Using UPET 0.3.1 with PET-MAD-S 1.6, I searched for the biaxial strain in the (0001) plane at which the strain normal to the plane of Al2AsP (R3m) comes to 0.49 %, within 0.05 %. For this check, the available settings are -1, -0.5, +0.5 and +1 %, so the answer has to come from one of those.

Run 1 at +0.5 % comes out at −0.24 %.

The value so far is too low. Since a crystal that is stretched in a plane usually gets thinner across it, the next run goes to −1 %, which gives 0.47 %.

This one is inside the tolerance, and the search ends with two runs.